At which thickness of a film with (110) faces does ZnTe (zinc blende) have an electron affinity of 2.750 eV? A deviation of up to 0.030 eV is accepted. The search uses PBE0@PBE calculations run in GPAW. Before these calculations, all structures were relaxed with PBEsol. The set of accessible settings is limited to 4.3, 8.6, 13 and 17.3 Å.

Run 1: 4.3 Å. Result: 2.313 eV. The first run used a setting at one end of the range. Its result was too low. Only settings on one side now remain. The next run uses 13 Å. It gives 2.743 eV. The tolerance is met. The search concludes with two runs in total.